Using PBEsol in VASP 6.6.1, I searched for the biaxial strain in the (0001) plane at which Ti2SiPb (P-6m2) has a Fermi velocity of 2.423 ×10⁵ m/s, within 0.020 ×10⁵ m/s. Only the settings -1.5, -1, -0.5 and 0 % are open to calculation here.

The first run, at 0 %, gives 2.551 ×10⁵ m/s. My first run used a setting at one end of the range, and its value came out too high. That leaves only the settings on one side, so I ran -0.5 % next. It gives 2.432 ×10⁵ m/s. I accepted this value, since it lies within the tolerance, and made no further runs.